### Search over strain along [1-100] under uniaxial stress for a wanted transverse strain of AlGaIn2O6 (R3)

The strain along [1-100] under uniaxial stress at which the transverse strain of AlGaIn2O6 (R3) reaches 0.758 %, within 0.070 %, was determined by calculations with PBE in VASP. No runs can be made at settings other than -2.4, -1.2, +1.2 and +2.4 %.

The first run, at +1.2 %, gave -0.366 %. The run so far gave a value that is too low, and a crystal that is stretched in one direction usually shrinks across it. This points towards -1.2 %, which was run next and gave 0.383 %.

A straight line through the last two results gives about -2.4 % for the target. The nearest available setting is -2.4 %, which gave 0.782 %. This lies within the tolerance, and the search was stopped after three runs.